We sought, among 12 crystals of space group R-3m that contain selenium, one with a minimum direct gap of 2.2 eV, within 0.2 eV. The minimum direct gap was calculated for one candidate at a time, using GLLB-SC in GPAW 26.7.0. Prior to these calculations, all structures were relaxed with r2SCAN.

The mean atomic mass of each candidate is already known and listed below.

| candidate | mean atomic mass (u) |
|---|---|
| Pb2SeS | 131 |
| Ba2SeS | 96 |
| YSeF | 62 |
| MgZnSe2 | 62 |
| Mg2SeS | 40 |
| Mg2TeSe | 64 |
| Sr2SeS | 72 |
| ScTlSe2 | 102 |
| TlBiSe2 | 143 |
| Sr2TeSe | 95 |
| MgCdSe2 | 74 |
| Ca2TeSe | 72 |

Guided by earlier results for crystals of space group R-3m that contain selenium, candidates were chosen on the basis that a higher mean atomic mass mostly goes with a smaller minimum direct gap among them. With Ca2TeSe as the first candidate, the minimum direct gap is 4.0 eV. Next, ScTlSe2 was chosen for its higher mean atomic mass of 102 u, since the previous value was too high. It yields 2.2 eV. The search among crystals stopped here, with the sought crystal identified after two runs.